**Finding the thickness of a film with (11-20) faces that gives ZrTiN2 (R-3m) a chosen work function**

For ZrTiN2 (R-3m), the work function should reach 2.80 eV, within 0.02 eV. The task is to find the thickness of a film with (11-20) faces at which this happens. Each run is a PBE calculation in Quantum ESPRESSO 7.5. We were limited to runs at 4.7, 6.3, 7.8 and 9.4 Å.

A first run is made at 4.7 Å. It gives 3.07 eV.
A value above the target at the end of the range leaves only one direction open. The run with 7.8 Å comes next and gives 2.81 eV.
This is within the tolerance. The search is complete.